The search looked for a band gap of 0.70 eV, within 0.06 eV, among 9 crystals that contain selenium. Each candidate was calculated in turn in the unnamed plane-wave code at the HSEsol level. All crystals were taken in structures that had already been relaxed with PBEsol.

For all candidates, the mean atomic mass was known beforehand:

| candidate | mean atomic mass (u) |
|---|---|
| ScGaCu2Se4 (I-4) | 69.7 |
| Zn5TeSe4 (I-4m2) | 77.0 |
| Zn4Se3S (R3m) | 66.3 |
| Pb5TeSeS3 (R3m) | 133.9 |
| GeSe4C (C2/m) | 66.8 |
| MgCd5Te3Se3 (P3m1) | 100.5 |
| Zn2SeS (P2) | 60.4 |
| NaLiCu2Se2 (Immm) | 52.5 |
| ScAlGa4In2Se12 (P1) | 76.4 |

For crystals that contain selenium, earlier results indicated that the band gap was mostly smaller where the mean atomic mass was higher. This rule guided the search.

1. The search began with Zn5TeSe4, which gave 2.02 eV.
2. A candidate with a higher mean atomic mass was needed because the result was too high. Pb5TeSeS3, with 133.9 u, gave 0.66 eV.

This crystal matched the target of 0.70 eV, and the search was ended after two runs.